### Finding the pressure at which TaNb2VO10 (Pm) reaches a target lattice parameter c

The aim is to find the pressure at which TaNb2VO10 (Pm) has a lattice parameter c of 12.77 Å, to within 0.02 Å. The runs use PET-OMAD-S in UPET. Keep in mind that runs are restricted to 0, 1.5, 3, 4.5 and 6 GPa.

A first run at 6 GPa comes out at 12.50 Å.
The value so far is too low. Since pressure usually shortens the lattice parameters, the next setting to try is 4.5 GPa. It gives 12.57 Å.
The last two runs, joined by a straight line, point to about 0.2 GPa. So the next run is at 0 GPa, the nearest setting available, and it gives 12.82 Å.
The linear estimate from the last two runs is about 0.9 GPa. The closest available setting is 1.5 GPa, and it gives 12.78 Å.
That matches 12.77 Å within the tolerance, so no more runs are needed.